### Finding a crystal with the wanted effective electron mass among crystals that contain thallium

We have 11 crystals that contain thallium and want the one whose effective electron mass is 0.23 mₑ, give or take 0.01 mₑ. Using r2SCAN in VASP 6.6.1, we compute the effective electron mass candidate by candidate.

Earlier calculations give us the band gap of every candidate, listed below.

```
candidate                   band gap (eV)
Tl2SnF6 (Fm-3m)                       4.9
Tl2SnBr6 (Fm-3m)                      1.5
GaTl3S4 (I422)                        0.6
Tl2SnCl6 (Fm-3m)                      3.0
CsTlBr3 (Fm-3m)                       0.6
ScTlAg2S4 (I-4)                       1.2
CaTlBr3 (cubic perovskite)            3.7
KTlI2 (P-3m1)                         3.4
Tl3AsS3 (R3m)                         1.3
Na3TlF6 (Fm-3m)                       4.2
Ta2NbTl3B2O12 (Amm2)                  2.4
```

Earlier results for crystals that contain thallium show that those with a larger band gap mostly have a larger effective electron mass. We use this to guide the choice.

Our first calculation, for Na3TlF6, gives 0.66 mₑ. The value is too high. Going to a smaller band gap, the next candidate is CsTlBr3 at 0.6 eV, giving 0.23 mₑ. So this is the crystal we wanted, and the search ends here.